### Search among crystals of three elements for a given minimum direct gap

The aim is to find which of 13 crystals of three elements has a minimum direct gap of 1.256 eV, within 0.200 eV. The minimum direct gap is calculated for one candidate at a time with TPSS in VASP 6.6.1. Before the present calculations, each structure was relaxed with r2SCAN. The candidates and their known mean atomic mass are as follows.

<table>
<tr><th>candidate</th><th>mean atomic mass (u)</th></tr>
<tr><td>Pb3Se2S (Immm)</td><td>135.27</td></tr>
<tr><td>Si5GeN8 (Pm)</td><td>23.22</td></tr>
<tr><td>Al5CuSe8 (F-43m)</td><td>59.30</td></tr>
<tr><td>LiTaN2 (R-3m)</td><td>53.98</td></tr>
<tr><td>MgZnO2 (Cmmm)</td><td>30.42</td></tr>
<tr><td>NaSbO2 (C2/c)</td><td>44.19</td></tr>
<tr><td>Sr2TiO4 (I4/mmm)</td><td>41.01</td></tr>
<tr><td>HfWO4 (P2_1)</td><td>71.05</td></tr>
<tr><td>MoTe3O12 (P4/mmm)</td><td>41.92</td></tr>
<tr><td>AlBO3 (R-3c)</td><td>17.16</td></tr>
<tr><td>ZnCdO2 (Cmmm)</td><td>52.45</td></tr>
<tr><td>WTeO6 (Cmmm)</td><td>50.93</td></tr>
<tr><td>Hf3Si3N8 (Imm2)</td><td>52.27</td></tr>
</table>

The candidates are crystals of three elements. For such crystals of three elements, earlier results link a higher mean atomic mass with a smaller minimum direct gap in most cases. The choice relies on this link. Starting with MgZnO2, the result is 2.165 eV. Since the value is above the target, a crystal with a higher mean atomic mass is chosen next. This is NaSbO2 (44.19 u), which gives 1.502 eV. On a linear estimate, the target corresponds to a mean atomic mass of about 49.30 u. Among the candidates not yet tried, WTeO6 is closest with 50.93 u. Its result is 1.391 eV. This crystal is the one that was looked for, and the search ends here.